Here the search runs over crystals, not settings: 12 crystals of space group R3, each calculated in turn with SevenNet-l3i5 in SevenNet 0.13.0, until one has a formation energy of −3.0011 eV/atom within 0.1000 eV/atom.

The mean atomic mass of every candidate is already known:

```
candidate,mean atomic mass (u)
Cd6Se5S,91.78
Li2Nb2Se3O3,48.46
Ge3Sn3N8,49.01
GeSb2O6,45.79
CaSc2SnO6,34.47
Fe4Co3,57.17
ScTiAl2O6,24.28
Mn3FeSi4,41.62
Li2TaNbSe6,76.16
Al2GaInS6,43.09
Nb3AlPtW3,131.54
AlGa2InS6,47.36
```

For crystals of space group R3, earlier results suggest that the formation energy is mostly higher when the mean atomic mass is higher. We let this guide the search.

The first candidate is Fe4Co3, with a formation energy of −0.0864 eV/atom.

The result is above the target, so we move to a lower mean atomic mass. The crystal ScTiAl2O6, at 24.28 u, gives −3.0338 eV/atom.

This is the crystal we were looking for.